Selecting from crystals that contain aluminium by their elastic constant C11

Which of 14 crystals that contain aluminium has an elastic constant C11 of 458.3 GPa, within 10.0 GPa? We calculate the elastic constant C11 for one candidate at a time with PET-OMat-S in UPET. For each candidate, the formation energy is available from previous calculations and is listed below.

| candidate | formation energy (eV/atom) |
|---|---|
| Al2AgSn2Sb (P-6m2) | 0.16 |
| AlGa2Co2 (P-3m1) | -0.32 |
| Al3Ga3SbP5 (P3m1) | -0.40 |
| ZnAlSbTe (R3m) | -0.31 |
| Al6NiPt (P-6m2) | -0.41 |
| Ta6AlSiC4 (P-6m2) | -0.59 |
| AlGaBi2 (R3m) | 0.08 |
| TaAlNiRu (P4mm) | -0.46 |
| Al2BiP (R3m) | -0.14 |
| Al2In3P4N (R3m) | -0.25 |
| TiAl2Co (R-3m) | -0.19 |
| Al2Ga2In3P7 (R3m) | -0.37 |
| Ti4AlCN4 (R3m) | -1.40 |
| AlIn6Sb4P3 (R3m) | -0.12 |

Within crystals that contain aluminium, earlier results show the formation energies and elastic constants C11 mostly moving in opposite directions, with a higher formation energy usually meaning a lower elastic constant C11. This is what guides our choice. We start with TiAl2Co, which gives 188.1 GPa. The result is below the target, so we pick a crystal with a lower formation energy. Ti4AlCN4, at -1.40 eV/atom, gives 461.2 GPa. This is the crystal we were looking for, and the search ends here.